# Choosing among point defects in crystals that contain phosphorus by their changes in volume per atom

Which of 9 point defects in crystals that contain phosphorus has a change in volume per atom of −2.86 %, within 0.07 %? The change in volume per atom is calculated with PBEsol in the unnamed code, one candidate at a time. Earlier calculations give the distance to the site's neighbours of each candidate, as listed in the table below.

| candidate | crystal structure | defect | mean distance to neighbours (Å) |
|---|---|---|---|
| Ga2In2BiP3 | Cm | 25% Sn | 2.6840 |
| GaP | wurtzite | B-doped, cell of 36 atoms | 2.0503 |
| MgSiP2 | I-42d | Ge-doped, cell of 40 atoms | 2.3599 |
| Mg2Si2AsP3 | C2 | 16.7% S | 2.4383 |
| GaIn2P3 | P3m1 | 16.7% Si | 2.5103 |
| Al4Ga2Sb3As2P | Pm | Sn-doped, cell of 24 atoms | 2.7125 |
| AlGaInP3 | C2 | Si-doped, cell of 36 atoms | 2.2868 |
| TaNbMo4P6 | Cm | As-doped, cell of 24 atoms | 2.5277 |
| BaLiP | P-62m | 16.7% Se | 3.1966 |

Earlier results for point defects in crystals that contain phosphorus show that those with a larger distance to the site's neighbours mostly have a larger change in volume per atom. This guides the choice.

Our first choice is Mg2Si2AsP3 with 16.7% S, and its change in volume per atom is 0.15 %. Since the value is too high, we choose B-doped GaP, whose distance to the site's neighbours is smaller, at 2.0503 Å. Its result is −2.82 %. B-doped GaP meets the target with −2.82 %, after two runs.